We look for the pressure at which the mean nearest-neighbour distance of Si2GeO6 (C222) equals 1.618 Å, allowing a tolerance of 0.001 Å. The answer comes from calculations with PBEsol+D3(BJ) in SIESTA. The data set covers the settings 0, 2.5, 5 and 7.5 GPa and no others.

At 0 GPa, the starting point, the result is 1.633 Å. The value so far is too high. Since pressure usually brings the atoms closer together, the next setting to try is 2.5 GPa, which gives 1.626 Å. Drawing a straight line through the last two points gives about 5.4 GPa for the target. The nearest setting we can use is 5 GPa. It gives 1.620 Å. The last step went the right way but not far enough, so the next run goes further, to 7.5 GPa. It gives 1.615 Å. The search ends without a match. Settings 5 GPa and 7.5 GPa sit next to each other and their results enclose 1.618 Å, yet both fall outside the tolerance. The best available choice is 5 GPa, giving 1.620 Å, and a straight line between the two results would reach the target near 6.0 GPa.